ZrSiC2 (R3m): the biaxial strain in the (0001) plane that gives a chosen minimum optical phonon frequency

This section asks which biaxial strain in the (0001) plane gives ZrSiC2 (R3m) a minimum optical phonon frequency of 153 cm⁻¹, within 1 cm⁻¹, and answers it with PBE calculations in GPAW 26.7.0. Calculations can be done at 0, +1.5, +3 and +4.5 % and at no other setting.

A first calculation at 0 % yields 135 cm⁻¹.

A value that is too low at the outermost setting leaves a single direction open. The search therefore continues with +1.5 % and obtains 142 cm⁻¹.

The last two runs, joined by a straight line, point to about +3.9 %. At +4.5 %, the nearest setting available, the result is 154 cm⁻¹.

This agrees with 153 cm⁻¹ to within the tolerance, and the search is complete.